# Worked example: the shear strain between [1-100] and [0001] at which GeBi4Te7 (P-3m1) reaches a given band gap

For GeBi4Te7 (P-3m1) we seek the shear strain between [1-100] and [0001] that brings its band gap to 0.328 eV, allowing a tolerance of 0.003 eV. The calculations are run with LDA in GPAW. The crystal structures had been relaxed beforehand with rev-vdW-DF2. The calculations can be carried out only at the following settings: 0, +2.25, +4.5 and +6.75 %.

We begin at 0 % and obtain 0.337 eV. The opening run, at an extreme setting, gave too high a value. That leaves settings on a single side. Next is +4.5 %, with a result of 0.296 eV. The runs at 0 % and +4.5 % bracket the target. A run at +2.25 %, inside that interval, yields 0.329 eV. This is within the tolerance, so the search stops here. To hit 0.328 eV exactly, interpolation between the runs points to a setting of about +2.32 %.